We have 14 crystals of space group F-43m and want one whose density of states near the Fermi level is 0.563 states/eV per atom, give or take 0.030 states/eV per atom. We calculate the density of states near the Fermi level for one candidate after another with LDA in GPAW 26.7.0.

Earlier calculations already give the mean nearest-neighbour distance of each candidate, so we list them here.

| candidate | mean nearest-neighbour distance (Å) |
|---|---|
| MgAgPdSn | 2.800 |
| Li2PdSb | 2.697 |
| LiMgPdSn | 2.751 |
| TaMnAlNi | 2.541 |
| TiAlCuPt | 2.614 |
| Fe2CoGe | 2.415 |
| Li2InPd | 2.698 |
| TiAgRhRu | 2.647 |
| Li2PtSb | 2.694 |
| AlAgRhRu | 2.625 |
| InAgAuPd | 2.779 |
| TiAlIrW | 2.643 |
| Li2InAu | 2.753 |
| MnCoIrGe | 2.526 |

For crystals of space group F-43m, earlier results tell us something useful: when the mean nearest-neighbour distance is larger, the density of states near the Fermi level is mostly lower. So we let the mean nearest-neighbour distance steer the search.

Our first calculation, for MgAgPdSn, gives a density of states near the Fermi level of 0.252 states/eV per atom.

Too low. We move to a smaller mean nearest-neighbour distance and take Li2InPd, whose mean nearest-neighbour distance is 2.698 Å. It gives 0.361 states/eV per atom.

A straight line through the last two results puts the target at a mean nearest-neighbour distance of about 2.509 Å. Of the crystals left, MnCoIrGe comes nearest, at 2.526 Å, and gives 0.370 states/eV per atom.

That lands too low. We choose Fe2CoGe, which has a smaller mean nearest-neighbour distance of 2.415 Å, and get 0.543 states/eV per atom.

Here we find it: this is the crystal we are after.